For Ag2As2Te3S3 (Cm), the share of Te replaced by Se required for a mean nearest-neighbour distance of 2.421 Å within 0.004 Å is located by successive PBEsol runs in GPAW. Calculations are available only at the following settings: 0, 33.3, 66.7 and 100 %.

The first setting, 33.3 %, yields 2.384 Å.

Since the value is too low and its dependence on the setting is unknown, a second point at 0 % is calculated: 2.419 Å. This agrees with the target within the tolerance. The search ends after two runs.